Among 11 bromine-doped crystals, the task is to find a crystal whose maximum gap near the Fermi level is 3.32 eV to within 0.10 eV. The maximum gap near the Fermi level is calculated with r2SCAN, in the unnamed plane-wave code, candidate by candidate.

For each candidate, the distance to the site's neighbours from earlier calculations is as follows.

| candidate | crystal structure | defect | mean distance to neighbours (Å) |
|---|---|---|---|
| HfO2 | P2_1/c | Br-doped, cell of 24 atoms | 2.5539 |
| Sb2Te3 | – | Br-doped, sheet, cell of 35 atoms | 3.1231 |
| InAgS2 | Pna2_1 | Br-doped, cell of 32 atoms | 2.9003 |
| SiO2 | I-42d | Br-doped, cell of 24 atoms | 2.4191 |
| Ag2HgGeTe3S | Cm | Br-doped, cell of 32 atoms | 2.7694 |
| GaAs | wurtzite | Br-doped, cell of 48 atoms | 2.7865 |
| ZnCd5Se2S4 | Cm | Br-doped, cell of 24 atoms | 2.8500 |
| Cu2AgPS4 | Pmn2_1 | Br-doped, cell of 32 atoms | 2.6474 |
| Ge4Te3S | Cm | Br-doped, cell of 32 atoms | 2.9484 |
| MoS2 | – | Br-doped, sheet, cell of 36 atoms | 2.6334 |
| AlN | wurtzite | Br-doped, cell of 72 atoms | 2.4529 |

For bromine-doped crystals, earlier data link a larger distance to the site's neighbours to a smaller maximum gap near the Fermi level in most cases, and this steers the selection.

A first calculation, for Br-doped InAgS2, gives 0.86 eV. The result falls short, so a smaller distance to the site's neighbours is tried: Br-doped HfO2, at 2.5539 Å, gives 3.27 eV. This crystal is the one sought, and the search ends.